**Finding the biaxial strain in the (0001) plane that gives AlAgS2 (P3m1) a desired minimum direct gap**

At which biaxial strain in the (0001) plane does the minimum direct gap of AlAgS2 (P3m1) come to 1.61 eV, within a tolerance of 0.02 eV? To answer this, a series of PBEsol+D3(BJ) calculations was run in PySCF. The crystal structures used in these calculations had previously been relaxed with r2SCAN. Calculations are available only at -3, -1.5, 0, +1.5 and +3 %, so the answer can be given only in terms of these settings.

The first run, at 0 %, gives 1.73 eV. This value is above the target, and to find out which way to proceed a second run is made at -3 %, which gives 1.45 eV. The last two runs, joined by a straight line, suggest that the target lies at about -1.3 %. The next run therefore uses -1.5 %, the nearest setting available, and gives 1.62 eV. Since this agrees with the target of 1.61 eV within the tolerance, no further runs are needed.